Locating the pressure at which KScZr2O6 (Amm2) attains a target volume per atom

We determine the pressure at which the volume per atom of KScZr2O6 (Amm2) reaches 13.323 Å³ to within 0.070 Å³, using MACE-MPA-0 calculations in MACE. Runs are available exclusively at 0, 4, 8 and 16 GPa, and no intermediate settings were examined.

An initial run at 0 GPa yields 14.761 Å³. The result to date is too high. It is established that pressure lowers the volume per atom, so the search continues with 8 GPa, for which a value of 13.915 Å³ is obtained. A linear estimate based on the last two runs places the target near 13.6 GPa. The closest setting available is 16 GPa, which yields 13.284 Å³. This value meets the target within the tolerance, and no further calculations are required.